We look for the share of Pt replaced by Ni at which PtRh (R-3m) has a lattice parameter a of 2.7335 Å. A deviation of up to 0.0020 Å is accepted. The calculations use SevenNet-0 in SevenNet 0.13.0. Calculations are available only at 0, 6.25, 12.5 and 25 %.

The search starts at 0 %. The result is 2.7718 Å.
With the starting setting at the edge of what is available and its result above the target, the search can only proceed in one direction. It moves to 12.5 %, where the calculation returns 2.7585 Å.
The last step helped but did not go far enough. The next run, at 25 %, goes further. It gives 2.7334 Å.
That meets the target of 2.7335 Å. No further runs are needed.